Screening crystals of space group P4/nmm for a wanted value of the band gap

Target: a band gap of 4.3 eV, within 0.2 eV, among 12 crystals of space group P4/nmm. Method: r2SCAN+D4 in VASP 6.6.1, one candidate per run. The volume per atom of each candidate is known from earlier calculations and is listed in the table below.

```
candidate  volume per atom (Å³)
KMgSb                      31.6
CsCdSb                     36.5
LaClO                      19.4
NaMgP                      20.9
NaMgSb                     27.0
BiBrO                      21.1
NaMgAs                     22.6
BaClF                      23.1
NaHO                       10.1
BiClO                      18.7
MgAgSb                     22.1
LiHO                        8.4
```

The choice of candidates is guided by a trend seen in earlier results for crystals of space group P4/nmm: where the volume per atom is larger, the band gap is mostly smaller. KMgSb is calculated first, and its band gap is 1.7 eV. The value is too low. We move to a smaller volume per atom and take NaMgP (20.9 Å³), which gives 2.4 eV. Because the last result falls short of the target, NaHO is taken next for its smaller volume per atom of 10.1 Å³. Its result is 4.2 eV. That is within the tolerance, so this is the crystal the search was meant to find.